Using MACE with MACE-MPA-0, we determined which strain along [111] under uniaxial stress brings the density of AlFeNiRu (F-43m) to 7.855 g/cm³, allowing a deviation of 0.006 g/cm³. Runs are available at -1.6, -0.8, 0, +0.8 and +1.6 % and at no other settings.

We began at +0.8 %, which yields 7.823 g/cm³. Given that stretching a crystal usually lowers its density, and that the value found so far is too low, the search continues at -0.8 %. The result there is 7.885 g/cm³. A linear estimate based on the last two points places the target near -0.03 %. We therefore ran at 0 %, the closest setting available, and obtained 7.854 g/cm³. This meets the target within the tolerance, and the search is therefore complete.